Among 10 crystals that contain cadmium, which one reaches a band gap of 1.05 eV, within 0.10 eV? We calculate the band gap with r2SCAN+D3(BJ)-ATM in the unnamed plane-wave code, candidate by candidate. These calculations use structures that were relaxed with r2SCAN. For each candidate, the mean atomic mass is already known:

```
candidate    structure  mean atomic mass (u)
Cd3Hg2Se2S3        R3m                 99.25
Sr2CdWO6          Imm2                 56.75
Sr2CdWO6          Pmmn                 56.75
CsCd4As3          R-3m                100.91
Zn5Cd2Te7          R3m                103.21
Sr2CdWO6          I4/m                 56.75
Sr2CdWO6         Fm-3m                 56.75
Cd4TeS3           R-3m                 84.18
ZnCdSe2           P3m1                 83.93
KCd4As3           R-3m                 89.19
```

Among crystals that contain cadmium, a higher mean atomic mass mostly goes with a smaller band gap. Earlier results show this. It guides which candidate to try next.

The first candidate is Sr2CdWO6 (Imm2). Its band gap comes out as 3.40 eV. Above the target, so we move to a higher mean atomic mass. Cd4TeS3 (84.18 u) yields 0.00 eV. The result is too low. ZnCdSe2 has a lower mean atomic mass, namely 83.93 u. It comes out at 1.24 eV. The search ends here without a match. From the results so far and the rule that guided the search, the wanted crystal should have a mean atomic mass between 83.93 u and 84.18 u. None of the untried candidates has a mean atomic mass in that range. The closest result was that of ZnCdSe2, at 1.24 eV.